At which biaxial strain in the (001) plane does the mean nearest-neighbour distance of Fe7CuC2 (P4/mmm) come to 1.9780 Å, within 0.0010 Å? I used LDA calculations in the unnamed code to find out. My runs can be set up at -1.5, -1, -0.5 and 0 % and nowhere else.

My first run was at 0 %, and the result is 1.9850 Å.

So far the value is too high. Since stretching a crystal usually moves its atoms apart, I moved to -1 %, which gives 1.9717 Å.

A straight line through the last two runs reaches the target at about -0.53 %. The nearest setting available is -0.5 %, which gives 1.9786 Å.

That result lies close enough to the target of 1.9780 Å, and the search stops after three runs.